Target: a density of 9.213 g/cm³, within 0.200 g/cm³. Candidates: 12 crystals of space group Pmm2 that contain tin. Each is calculated in turn with PBE in GPAW 26.7.0. Known mean atomic mass of the candidates:

| candidate | mean atomic mass (u) |
|---|---|
| Ag3Pd3Sn2 | 110 |
| Mg3Pt3Sn2 | 112 |
| Ba2TiSnO6 | 54 |
| Cu6GeSn | 72 |
| Ca2TiSnO6 | 34 |
| GeSnPb2 | 151 |
| Cu3Ag3Sn2 | 94 |
| Ca2SnPbO6 | 50 |
| Si3Sn4C | 71 |
| Sr2TiSnO6 | 44 |
| NbGeSnC | 74 |
| Zn3Ag3Sn2 | 95 |

In earlier results for crystals of space group Pmm2 that contain tin, mean atomic mass and density mostly rise together. A candidate with a higher mean atomic mass is therefore expected to have a higher density.

For Cu6GeSn, the first candidate, the density comes out as 8.584 g/cm³.

That is too low, so the next candidate has a higher mean atomic mass: NbGeSnC, at 74 u. It gives 6.161 g/cm³.

NbGeSnC breaks the rule of thumb by moving away from the target. The mean atomic mass is not the only factor. The search continues from here. Since the value is too low, Mg3Pt3Sn2 is tried next for its higher mean atomic mass of 112 u. It gives 10.221 g/cm³.

By a straight line through the two latest results, the target lies near a mean atomic mass of 103 u. Ag3Pd3Sn2, at 110 u, is nearest and gives 10.317 g/cm³.

Contrary to the guide, Ag3Pd3Sn2 moves the result away from the target. Other factors besides the mean atomic mass matter here. The search continues. Since the value is too high, Cu3Ag3Sn2 is tried next for its lower mean atomic mass of 94 u. It gives 9.102 g/cm³.

This crystal meets the target of 9.213 g/cm³, and the search ends after five runs.